The aim is to find the biaxial strain in the (111) plane at which the band gap of CsI (rock salt) reaches 5.92 eV, within 0.01 eV. This is determined with G0W0@PBE calculations in ABINIT 10.8.3. Structural relaxation had been carried out beforehand with PBEsol. Runs are available at 0, +1, +2 and +3 % and at no intermediate or further settings.

The run at +1 % is the first and gives 5.95 eV.

Because the value is too high and one point does not give the direction, the next run is at +2 %. The result is 5.92 eV.

Since this is close enough to 5.92 eV, the search is complete.